Matching a target minimum direct gap within crystals that contain lithium

We search 14 crystals that contain lithium for one with a minimum direct gap of 1.420 eV, within 0.200 eV, and calculate the minimum direct gap with LDA in GPAW 26.7.0 for one candidate at a time.

The table shows the mean nearest-neighbour distance of every candidate, taken from earlier calculations.

```
candidate	structure	mean nearest-neighbour distance (Å)
Li2LuCl5	I4/m	2.359
BaLiP	P-62m	2.970
LiAsSe2	R3m	2.683
LiIn2AgTe4	I-4	2.702
Li2CuAgS2	P-6m2	2.486
LiScBr4	Cmmm	2.588
Li6ZnCl8	Fm-3m	2.456
LiAsF6	R-3	1.777
LiAlTe2	I-42d	2.625
RbLiPb2Cl6	P4/mmm	2.967
NaLiS	P4/nmm	2.527
SrLiAs	P-6m2	2.748
LiMgN	half-Heusler	2.127
Li6MgCl8	Fm-3m	2.476
```

The search relies on earlier results for crystals that contain lithium, in which a larger mean nearest-neighbour distance mostly comes with a smaller minimum direct gap.

Our first calculation, for Li2LuCl5, yields a minimum direct gap of 4.647 eV. We are above the target and move to a larger mean nearest-neighbour distance: RbLiPb2Cl6, at 2.967 Å, yields 1.463 eV. With this result the crystal matches 1.420 eV, and the search stops after two runs.